## Selecting a crystal from crystals that contain potassium by its band gap

In this protocol the band gap of 8 crystals that contain potassium is calculated one crystal after the other with PBEsol+DMFT in w2dynamics 1.1.5 on the bands of Quantum ESPRESSO 7.5 until one of them reaches 1.01 eV within 0.06 eV. The crystal structures were taken from an earlier relaxation with r2SCAN. The calculations assume a paramagnet at 600 K. For every candidate the mean atomic mass is known in advance, and it is given in the table below.

| candidate | mean atomic mass (u) |
|---|---|
| K2ZrRuO6 (Fm-3m) | 36.6 |
| KBaV2O6 (Fm-3m) | 37.4 |
| K2HfRuO6 (Fm-3m) | 45.4 |
| K2NiCl4 (P4/mmm) | 39.8 |
| K2TaRuO6 (Fm-3m) | 45.6 |
| KMnCuCl6 (P312) | 41.1 |
| KMnAgCl6 (P312) | 46.1 |
| K2PdCl4 (P4/mmm) | 46.6 |

Since earlier results for crystals that contain potassium show a larger band gap mostly accompanying a higher mean atomic mass, this relation serves as a guide in the search. For K2TaRuO6, with which the search opens, the result is 0.70 eV. The result is below the target, so we continue with K2PdCl4, a candidate with a higher mean atomic mass (46.6 u), and obtain 1.61 eV. By a straight line through the last two results, the target lies near a mean atomic mass of 45.9 u. KMnAgCl6 comes closest among the rest (46.1 u) and gives 1.00 eV. That agrees with the target of 1.01 eV closely enough, so this is the crystal in question, and the search stops.